We want to find the biaxial strain in the (0001) plane at which Li2HfMoO6 (R3) has a minimum direct gap of 3.18 eV, give or take 0.01 eV. To find it, we run PBEsol calculations in VASP 6.6.1. The available settings are limited to -1.6, -0.8, 0, +0.8 and +1.6 %.

At 0 %, the first calculation yields 3.15 eV. That is too low, and a single run doesn't tell us which way to go, so a second run is made at −0.8 %. It gives 3.12 eV.

The last two runs, joined by a straight line, put the target at roughly +0.80 %. At +0.8 %, the closest setting to that, the result is 3.18 eV. That is within the tolerance, so the search ends here.